The lattice parameter a of H4C9N2O (C2/m) is to be brought to 10.144 Å (tolerance 0.010 Å) by varying the pressure. Each run uses r2SCAN+D3(BJ) in the unnamed code. Settings that can be run are limited to 0, 0.5, 1, 1.5 and 2 GPa.

Starting at 0 GPa, the result is 10.348 Å.
The value is too high. Pressure usually shortens the lattice parameters, so the search moves to 0.5 GPa, which gives 10.272 Å.
Straight-line estimate: 1.34 GPa. Next run at the nearest available setting, 1.5 GPa. Result 10.139 Å.
That meets the target 10.144 Å within tolerance. Search stopped after three runs.